Finding the biaxial strain in the (001) plane at which Si11Sn (Cm) reaches a target mean nearest-neighbour distance

The aim here is to find the biaxial strain in the (001) plane at which the mean nearest-neighbour distance of Si11Sn (Cm) equals 2.407 Å to within 0.002 Å. The calculations use SevenNet-l3i5 as implemented in SevenNet 0.13.0. Calculations are available only at -1.5, 0, +1.5 and +3 %.

Beginning at 0 %, the calculation returns 2.383 Å. It is known that stretching a crystal usually moves its atoms apart. Given a result that is too low, the search continued with +1.5 %, which gave 2.396 Å. From a linear estimate through the last two points, the target lies at about +2.8 %. The next run therefore uses +3 % and gives 2.408 Å. The value falls within the tolerance, which ends the search after three runs.